The biaxial strain in the (001) plane is sought at which the Fermi velocity of Ti2ZnPd (P4/mmm) comes to 2.607 ×10⁵ m/s, to within 0.009 ×10⁵ m/s. Runs use PBEsol with GPAW 26.7.0. The entries for this crystal cover -1, 0, +1 and +2 % and no other settings.

Starting at +1 %, the run gives 2.712 ×10⁵ m/s. The value is above the target. With one point the direction is unknown, so the next run is at +2 %, giving 2.795 ×10⁵ m/s. By linear estimate from the last two runs, the target lies near -0.3 %. The run at 0 %, the closest setting available, gives 2.658 ×10⁵ m/s. A straight line through the last two runs reaches the target at about -0.7 %. The nearest available setting, -1 %, gives 2.608 ×10⁵ m/s. This is within the tolerance of the target, and the search ends after four runs.